Below, 9 crystals of four elements are examined one at a time until one has an effective electron mass within 0.01 mₑ of 0.19 mₑ. Each effective electron mass is calculated with PBE+D3 in CP2K. The crystal structures were relaxed beforehand with a different method, PBE.

The band gap of each candidate is known from earlier calculations and is listed below.

```json
[
  {"candidate": "Mg10ZnCdO12", "structure": "P-1", "band gap (eV)": 2.9},
  {"candidate": "Zn2Cd2Te3Se", "structure": "Fmm2", "band gap (eV)": 0.6},
  {"candidate": "SiGe3Sn2N8", "structure": "C2", "band gap (eV)": 1.2},
  {"candidate": "SrCaSn2O6", "structure": "I-42m", "band gap (eV)": 1.7},
  {"candidate": "Zn2Cd2TeSe3", "structure": "Fmm2", "band gap (eV)": 0.6},
  {"candidate": "BaZnNF", "structure": "P4/nmm", "band gap (eV)": 1.5},
  {"candidate": "Cd3HgSe2S2", "structure": "Cm", "band gap (eV)": 0.3},
  {"candidate": "Al2Ga2InAs5", "structure": "Cm", "band gap (eV)": 0.5},
  {"candidate": "K2Na3Ag3Se4", "structure": "Cm", "band gap (eV)": 0.9}
]
```

We rely on a trend seen in earlier results for crystals of four elements. Those with a larger band gap mostly have a larger effective electron mass.

The first candidate is BaZnNF, whose effective electron mass comes out at 0.31 mₑ. Since the result exceeds the target, the next choice is Zn2Cd2Te3Se, whose band gap of 0.6 eV is smaller. It yields 0.06 mₑ. From a linear estimate based on the last two results, the target should lie at a band gap of roughly 1.1 eV. We take SiGe3Sn2N8, whose band gap of 1.2 eV is nearest, and get 0.18 mₑ. So this is the crystal that was looked for, and no further candidates need to be checked.